This section looks for the biaxial strain in the (110) plane that brings the density of TlCuSe2 (I-42d) to 6.979 g/cm³ within 0.008 g/cm³. Each run is a PBE+D3(BJ) calculation in CP2K. Runs can only be done at the following settings: -2.25, -1.5, -0.75 and 0 %.

The first setting is -0.75 %, which gives 6.918 g/cm³. We know that stretching a crystal usually lowers its density. With the current value too low, that points towards -2.25 %, and the run there gives 7.031 g/cm³. A linear estimate from the last two runs points to about -1.56 %. We take -1.5 %, the closest available setting, and get 6.974 g/cm³. This value is close enough to the target, and we stop after three runs.

The following table gives each run mentioned so far, in the order in which it was made.

| strain (%) | density (g/cm³) |
|---|---|
| -0.75 | 6.918 |
| -2.25 | 7.031 |
| -1.5 | 6.974 |